Tuning the volume per atom of Zn6Al3GaO12 (Cm) by biaxial strain in the (001) plane

The task is to find the biaxial strain in the (001) plane at which the volume per atom of Zn6Al3GaO12 (Cm) reaches 11.23 Å³, within 0.02 Å³. This is determined by calculations with SevenNet-l3i5 in SevenNet. Runs are limited to -1, 0, +1 and +2 %.

At 0 %, the calculated value is 11.07 Å³.

The last value is too low. Because stretching a crystal usually gives it more volume, the search moves to +1 %. The result there is 11.17 Å³.

A straight line through the last two runs reaches the target at about +1.6 %. The nearest available setting is +2 %, which gives 11.27 Å³.

The target of 11.23 Å³ falls between the results for +1 % and +2 %, which are neighbouring settings, but neither result is within the tolerance. No available setting meets the target. The nearest result is 11.27 Å³, from +2 %. A straight line between the two results gives 11.23 Å³ at about +1.6 %.